Screening crystals that contain silver for a target band gap

Which of 10 crystals that contain silver has a band gap of 0.74 eV, to within 0.04 eV? I answer it with revPBE+D3(BJ) in Quantum ESPRESSO, one candidate after another. Before these calculations, PBEsol serves to relax the crystal structures. Here is the known mean atomic mass of every candidate.

| candidate | structure | mean atomic mass (u) |
|---|---|---|
| Cu2Ag3Cl5 | C2/m | 62.80 |
| AgBiPCl | Pmn2_1 | 95.82 |
| NaAgO | I4/mmm | 48.95 |
| NaAgO | half-Heusler | 48.95 |
| Ag2F | CdI2 type | 78.25 |
| LiCu2Ag2Cl5 | Cm | 52.70 |
| Ag3Au | R-3m | 130.15 |
| CuAgS | Cmcm | 67.83 |
| Ag3Au | Cu3Au type | 130.15 |
| Ag3Au | P6_3/mmc | 130.15 |

The choice follows a trend from earlier results for crystals that contain silver: a higher mean atomic mass mostly comes with a smaller band gap.

The first candidate is CuAgS, with a band gap of 0.20 eV.

The value is too low. Next is NaAgO (I4/mmm), with a lower mean atomic mass of 48.95 u, and it gives 1.43 eV.

A linear estimate places the target at a mean atomic mass near 59.54 u. Among the remaining crystals, Cu2Ag3Cl5 with 62.80 u is closest. It gives 0.76 eV.

It falls within the tolerance, so this crystal is the one, found after three runs.